Screening point defects in crystals that contain sulfur for a target change in volume per atom

Aim: among 12 point defects in crystals that contain sulfur, find one with a change in volume per atom of -0.97 %, within 0.10 %. Candidates are calculated one by one with PBE+D3(BJ) in VASP 6.6.1.

Candidates and their distance to the site's neighbours from prior calculations:

```
candidate  crystal structure                      defect  mean distance to neighbours (Å)
MoTeS                     Cm   V-doped, cell of 27 atoms                            2.606
WMoSe2S2                  Pm                     12.5% N                            1.991
Sn4Te3S5                  Cm                      25% Al                            2.529
SbSBr                   Pnma  As-doped, cell of 24 atoms                            2.728
HfSnSeS3                P3m1  Zr-doped, cell of 24 atoms                            2.622
TiPtTe3S                  Pm  Bi-doped, cell of 24 atoms                            2.848
TaWS4                  P-6m2  Br-doped, cell of 24 atoms                            2.656
MoSnS4                 P-6m2  Nb-doped, cell of 24 atoms                            2.488
TaMo3S8                 Imm2                    12.5% Sb                            2.836
WSeS                   P-6m2                       25% V                            2.412
BiSbTe2S                 R3m  Se-doped, cell of 35 atoms                            3.005
GaInSeS                  R3m  Mg-doped, cell of 28 atoms                            2.552
```

The choice of candidate relies on earlier results for point defects in crystals that contain sulfur, in which a larger distance to the site's neighbours mostly came with a larger change in volume per atom. First candidate: Br-doped TaWS4, with a change in volume per atom of 1.42 %. A smaller distance to the site's neighbours should lower the result. Candidate WSeS with 25% V (2.412 Å) gives -0.98 %. The target was -0.97 %, and this crystal meets it. Search stopped after two runs.